This search looks among 12 crystals of space group I4mm for one with a mean nearest-neighbour distance of 2.0471 Å, within 0.0300 Å. Candidates are calculated one by one with PBEsol in GPAW. The table below gives the mean atomic mass of each candidate, which is already known.

| candidate | mean atomic mass (u) |
|---|---|
| CaMgCrO4 | 26 |
| SrIrGe3 | 100 |
| CdSnO2 | 66 |
| Ba2Pd4BiAs3 | 113 |
| CoCuAu4Sn2 | 143 |
| NaLaTiO4 | 39 |
| SrPI | 82 |
| NaNiAgF4 | 38 |
| LuNiPtSi2 | 97 |
| SrPCl | 51 |
| SrPBr | 66 |
| CaZn3Ga | 61 |

Among crystals of space group I4mm, a higher mean atomic mass mostly goes with a larger mean nearest-neighbour distance. This follows from earlier results and guides the search. We start with SrPBr, which gives 2.6224 Å. The value exceeds the target. CaMgCrO4, whose mean atomic mass is lower at 26 u, is calculated next. It gives 1.9284 Å. The last two results, on a straight line, put the target near 33 u in mean atomic mass. The nearest remaining candidate, NaNiAgF4 (38 u), gives 2.0452 Å. This matches the target of 2.0471 Å. The search stops with this crystal.